Screening crystals of space group I-42m that contain silicon for a target Young's modulus

Which of 11 crystals of space group I-42m that contain silicon has a Young's modulus of 89.9 GPa, within 10.0 GPa? To answer this, the Young's modulus of one candidate after another is calculated with PET-OMat-S in UPET. Previous calculations supply the mean nearest-neighbour distance of all candidates, as shown in the table below.

```
candidate    mean nearest-neighbour distance (Å)
La4MnFe3Si4                                 2.55
Li2FeSiO4                                   1.79
Ag2HgSiTe4                                  2.67
BeAl2SiAs4                                  2.36
Si2GeSn5                                    2.69
SiGe2C5                                     1.75
MgCu2SiSe4                                  2.39
BeAl2SiP4                                   2.26
BeAl2SiN4                                   1.81
Co4PtRuSi6                                  2.33
MgCu2SiS4                                   2.24
```

In earlier results for crystals of space group I-42m that contain silicon, candidates with a larger mean nearest-neighbour distance have mostly had a lower Young's modulus. This is used here to narrow the choice. Starting with SiGe2C5, we obtain 455.4 GPa. Since the last result is too high, Si2GeSn5 is chosen next for its larger mean nearest-neighbour distance of 2.69 Å. The calculation gives 70.1 GPa. Joining the last two results with a straight line points to a mean nearest-neighbour distance of about 2.64 Å. Among those still untried, Ag2HgSiTe4 (2.67 Å) is nearest, and its result is 36.6 GPa. The result for Ag2HgSiTe4 moved away from the target, contrary to the rule of thumb, so the mean nearest-neighbour distance is evidently not all that counts. The search continues. Since the last result is too low, La4MnFe3Si4 is chosen next for its smaller mean nearest-neighbour distance of 2.55 Å. The calculation gives 90.1 GPa. Its result matches the target of 89.9 GPa within the tolerance, so the search stops after four runs with this crystal.